### Biaxial strain in the (001) plane as a means to set the net spin moment per atom of Fe4CoPt3 (I4/mmm)

The aim here is to find the biaxial strain in the (001) plane that gives Fe4CoPt3 (I4/mmm) a net spin moment per atom of 1.881 μB, within 0.005 μB. All runs use r2SCAN, in VASP 6.6.1. The structures used here come from an earlier relaxation with PBE. The calculations cover only the settings -1.2, 0, +1.2 and +2.4 %.

A first run is made at 0 %. The result is 1.891 μB. This is too high. One run does not show which way to go. So a second run is made at +1.2 %. It gives 1.920 μB. The last step went the wrong way. The next run is at -1.2 %, on the other side. It gives 1.866 μB. The settings -1.2 % and 0 % are neighbours. The target of 1.881 μB lies between their results. Neither result is within the tolerance. The closest is 0 %, with 1.891 μB. A straight line between the two results reaches the target at about -0.5 %.